**TaMo3N4 (P2/m): density controlled by strain along [001] under uniaxial stress**

The target is a density of 10.797 g/cm³ for TaMo3N4 (P2/m), to within 0.005 g/cm³. The setting varied is strain along [001] under uniaxial stress, and each run uses PET-OMAD-S in UPET 0.3.1. Calculations are available only at the following settings: 0, +0.75, +1.5 and +2.25 %.

Starting at 0 % yields 10.891 g/cm³. It is known that stretching a crystal usually lowers its density. With the current value too high, the next run uses +1.5 % and yields 10.828 g/cm³. On a straight line through the previous two results the target falls at about +2.24 %. Running at +2.25 %, the nearest setting, gives 10.794 g/cm³. The search is complete after three runs, since the result lies within the tolerance.